A screen of crystals of space group Pmm2 that contain carbon by formation energy

Which of 9 crystals of space group Pmm2 that contain carbon has a formation energy of -0.32 eV/atom, within 0.06 eV/atom? The formation energy was calculated for one candidate at a time with PET-MAD-S 1.6 in UPET. For each candidate, the volume per atom has already been calculated. These values are collected below.

| candidate | volume per atom (Å³) |
|---|---|
| Ti2V2CN3 | 9.215 |
| MgInB2C2 | 11.590 |
| Si3SnC4 | 11.646 |
| VSnPbC | 23.073 |
| VWSiC | 12.507 |
| TaSiSnC | 16.818 |
| WMoC2 | 10.475 |
| TaNbCN | 11.208 |
| NbWC2 | 11.104 |

Earlier results for crystals of space group Pmm2 that contain carbon show that those with a larger volume per atom mostly have a higher formation energy. This tendency guides the choice of the next candidate.

The value obtained for Ti2V2CN3, the starting candidate, is -1.43 eV/atom.

As the result falls short of the target, the search moves to a larger volume per atom. The next candidate, TaSiSnC (16.818 Å³), yields 0.52 eV/atom.

The last two results define a straight line. It reaches the target at a volume per atom of about 13.543 Å³. Among those left, VWSiC is closest, at 12.507 Å³, and gives -0.11 eV/atom.

Linear estimate from the last two points: target at a volume per atom of about 11.070 Å³. Closest remaining candidate: NbWC2, at 11.104 Å³. Result: -0.32 eV/atom.

This is the crystal that was looked for, and the search concludes after four runs.